### Which pressure gives TiSi2 (Fddd) the wanted lattice parameter c

At what pressure does the lattice parameter c of TiSi2 (Fddd) reach 8.5064 Å, within 0.0030 Å? Calculations with r2SCAN in GPAW 26.7.0 answer the question. The calculations could be run only at 0, 1.5, 3 and 4.5 GPa.

The search begins at 0 GPa, which gives 8.5271 Å. So far the value is too high. Physics tells us that pressure usually shortens the lattice parameters. That points the search toward 3 GPa. The run there gives 8.4850 Å. By a linear estimate, the target lies near 1.5 GPa. The next run uses the closest setting, 1.5 GPa. It returns 8.5057 Å. That is within the tolerance, so the search ends here.